Of 13 crystals that contain nickel, we looked for one with a maximum zone-centre phonon frequency without LO shift of 338.5 cm⁻¹ to within 7.0 cm⁻¹, calculating the maximum zone-centre phonon frequency without LO shift with PET-OMat-S in UPET 0.3.1 for one candidate at a time.

Each candidate's mean atomic mass, known beforehand, is listed here.

```
candidate,structure,mean atomic mass (u)
Sc2NiSe4,spinel,66
In4Ni,I4/mmm,104
LaIn2Ni,Cmmm,107
Fe5Ni3Pt2,P4/mmm,85
Al5Ni2IrRu,Pmm2,61
NiAgAsBr,R3m,80
Co3NiRu,R3m,67
CoNiPCl,P3m1,46
Ni3Au2Sn2,C2/m,115
ZnNi,CsCl type,62
MnAlNiSn,F-43m,65
VNiSi,half-Heusler,46
VNiSiGe,Pmn2_1,53
```

For crystals that contain nickel, a higher mean atomic mass had mostly come with a lower maximum zone-centre phonon frequency without LO shift in earlier results, so the search followed that trend.

First, Sc2NiSe4 was calculated and gave 272.6 cm⁻¹. Too low: the next choice was CoNiPCl, whose mean atomic mass was lower at 46 u. The result was 423.0 cm⁻¹. The result was above the target, so MnAlNiSn came next, at a higher mean atomic mass of 65 u. It gave 249.4 cm⁻¹. From a straight line through the two latest results, the target lay near a mean atomic mass of 55 u. We took VNiSiGe, at 53 u, and obtained 334.8 cm⁻¹. VNiSiGe met the target with 334.8 cm⁻¹, after four runs.